**Locating a target maximum zone-centre phonon frequency without LO shift among crystals that contain chromium**

A maximum zone-centre phonon frequency without LO shift of 504.7 cm⁻¹, to within 20.0 cm⁻¹, is the aim of a search among 14 crystals that contain chromium. Candidates are calculated one at a time with MACE-MPA-0 in MACE. For each candidate, the bulk modulus from earlier calculations is shown in the table.

| candidate | structure | bulk modulus (GPa) |
|---|---|---|
| CrW2MoC4 | Pmm2 | 383 |
| CrAlCuSb | P2_1 | 72 |
| Ti3Cr2N5 | C2/m | 236 |
| Cr6CdGe | Pm-3 | 183 |
| Nb4CrN5 | P-6m2 | 319 |
| VCrAs2 | P-3m1 | 78 |
| CaY2CrO6 | R-3 | 107 |
| Hf2NbCr2N5 | R3m | 242 |
| Zr2CrN3 | I4/mmm | 232 |
| CrAlFeSb | P2_1 | 92 |
| CrWB8 | C2/m | 304 |
| ZrTiCrN3 | Imm2 | 223 |
| HfCrAlN3 | I4mm | 237 |
| Cr2NiTe4 | C2/m | 60 |

Earlier results for crystals that contain chromium indicate that a higher bulk modulus mostly comes with a higher maximum zone-centre phonon frequency without LO shift, and the candidates are chosen with this in mind. A maximum zone-centre phonon frequency without LO shift of 205.8 cm⁻¹ is obtained for the first candidate, Cr2NiTe4. Too low a value is obtained, so the search moves to a higher bulk modulus. For ZrTiCrN3, with 223 GPa, the result is 497.3 cm⁻¹. For ZrTiCrN3, the result of 497.3 cm⁻¹ meets the target of 504.7 cm⁻¹. The search required two runs.